We look for the share of S replaced by Se that brings the mean nearest-neighbour distance of CoS2 (Pa-3) to 2.3083 Å, with a tolerance of 0.0100 Å, using r2SCAN calculations in VASP. The set of available settings is limited to 0, 37.5, 62.5, 87.5 and 100 %.

A first run at 62.5 % yields 2.3321 Å.
The value is too high. A second run, at 87.5 %, is needed to see which direction helps, and it gives 2.3651 Å.
From a straight line through the two most recent points, the target lies near 44 %. At 37.5 %, the nearest available setting, the result is 2.3014 Å.
This result is close enough to the target, so no further runs are needed.